The aim is to find the pressure that brings the band gap of ZnGa4HgS8 (C2) to 1.85 eV, to within 0.01 eV. Calculations use PBE in Quantum ESPRESSO 7.5. Only the settings 0, 1.5, 3 and 6 GPa are available for runs.

The first run, at 0 GPa, gives 1.62 eV. Because the first run already sat at one end of the range and came out too low, the search can only move to one side. With 1.5 GPa, the result is 1.69 eV. Linearly, the last two runs point to about 4.9 GPa. Running at 6 GPa, the nearest available, yields 1.85 eV. Since this falls within the tolerance, no further run is needed.

The following table gives each run in turn, from first to last.

```
pressure (GPa),band gap (eV)
0,1.62
1.5,1.69
6,1.85
```